The formation energy of crystals that contain zinc: finding a match to a target

One at a time, 12 crystals that contain zinc are calculated with PBEsol in GPAW 26.7.0 until one has a formation energy of −1.10 eV/atom, within 0.06 eV/atom.

The mean atomic mass of each candidate is already known:

| candidate | structure | mean atomic mass (u) |
|---|---|---|
| Zn4TeSe2S | Pmm2 | 72.39 |
| Zn2GePbO6 | R3 | 50.66 |
| MgZn2S3 | I-4m2 | 41.87 |
| LiZnPS4 | I-4 | 33.08 |
| ZnGeSeC | I2_12_12_1 | 57.25 |
| ZnCd3P8 | C222 | 54.20 |
| ZrZn2Ga | P4/mmm | 72.93 |
| RbZnH2I3O | Cc | 68.70 |
| Mn3Zn2Au | P-3m1 | 82.09 |
| ZnCdTe2 | I-42d | 108.25 |
| Mn3ZnF8 | P-42m | 31.85 |
| Zn3Cd3Te2Se3S | Cm | 88.13 |

Among crystals that contain zinc, a higher mean atomic mass mostly goes with a higher formation energy, according to earlier results. The search uses this.

For Zn3Cd3Te2Se3S, the first candidate, the formation energy is −0.54 eV/atom.

This is more than the target, which points toward a lower mean atomic mass. RbZnH2I3O, with 68.70 u, gives −1.12 eV/atom.

This is the crystal that was looked for, and the search ends.